The aim was to find which of 8 crystals of space group P-3m1 had a degree of spin polarisation near the Fermi level of 100 %, within 2 %. The degree of spin polarisation near the Fermi level was calculated for one candidate at a time with r2SCAN+rVV10 in the unnamed plane-wave code.

For reference, the candidates' volumes per atom from earlier calculations were as follows.

```
candidate  volume per atom (Å³)
Ga2Fe2O5                   10.8
BaEuSi4                    22.9
VSnSe4                     23.4
CrTe2                      26.0
Ga2Fe2Se5                  21.9
CrGa2S4                    20.2
Ga2CoS4                    19.0
Ga2Fe2Te5                  27.3
```

The search drew on earlier results for crystals of space group P-3m1, in which a larger volume per atom mostly coincided with a lower degree of spin polarisation near the Fermi level. Candidate 1, VSnSe4, gave a degree of spin polarisation near the Fermi level of 74 %. The result lay below the target. The next candidate, Ga2CoS4, had a smaller volume per atom (19.0 Å³) and gave 100 %. This was the crystal sought, and the search for 100 % ended after two runs.